**Mean nearest-neighbour distance among crystals that contain aluminium**

Among 11 crystals that contain aluminium, one is sought whose mean nearest-neighbour distance equals 2.4301 Å, to within 0.0200 Å. Candidates are calculated one after another with PBEsol+D3(BJ), using SIESTA.

The mean atomic mass of each candidate is already known and is listed in the following table.

| candidate | structure | mean atomic mass (u) |
|---|---|---|
| Al3As2P | Imm2 | 43.6 |
| Al4InSb2As3 | Cm | 69.1 |
| Al3Ga2As5 | I-4m2 | 59.5 |
| Al4GaSb2As3 | I-4m2 | 64.6 |
| Al3GaIn2N6 | Cm | 38.7 |
| Al3P2N | P3m1 | 26.2 |
| Al2SeS | R3m | 41.2 |
| Al4SbAs2P | Amm2 | 51.3 |
| AlIn5As6 | P3m1 | 87.6 |
| AlIn4Sb2As3 | Cm | 95.5 |
| Al5As4N | R3m | 44.9 |

Among crystals that contain aluminium, previous calculations indicate that a higher mean atomic mass generally accompanies a larger mean nearest-neighbour distance. The search is directed accordingly.

For Al3P2N, the first candidate, the mean nearest-neighbour distance is found to be 2.1270 Å. Because this value is below the target, the next calculation concerns Al3Ga2As5, whose mean atomic mass is higher, at 59.5 u. It returns 2.4496 Å. Accordingly, this is the crystal sought, and no further candidates need to be examined.